In this exercise, we search 16 crystals that contain tin for one with a band gap of 1.1 eV, to within 0.1 eV. Each candidate is calculated separately with r2SCAN in GPAW. The structures used here come from an earlier relaxation with PBE. We already know the mean atomic mass of all candidates. They are listed below.

```
candidate,mean atomic mass (u)
Sc2AgSn (F-43m),79
SnO2 (P6_222),50
BaSrZrSnO6 (I-4),53
Sr2TiSnO6 (P4/mmm),44
SnC (wurtzite),65
SrCaSn2O6 (Fm-3m),46
Ni2AgSn (Heusler),86
TiSnSe4 (I-4m2),80
TiSnPb2O6 (Pmm2),68
ZrSnPb2O6 (P4/mmm),72
HfGe2SnO8 (C222),48
SnSiO4 (F-43m),35
Si2SnCO8 (P3),26
TiSnO4 (I-4m2),38
CuAuSn2 (Imm2),124
GeSnO4 (Cmmm),43
```

Among crystals that contain tin, earlier results show the band gap mostly falling as the mean atomic mass rises: a higher mean atomic mass usually means a smaller band gap. This guides the search. For Ni2AgSn, our first candidate, the calculation gives 0.0 eV. The value is too low, so we choose SnC, which has a lower mean atomic mass of 65 u. The calculation gives 1.1 eV. We have found it: SnC, with 1.1 eV, after two runs.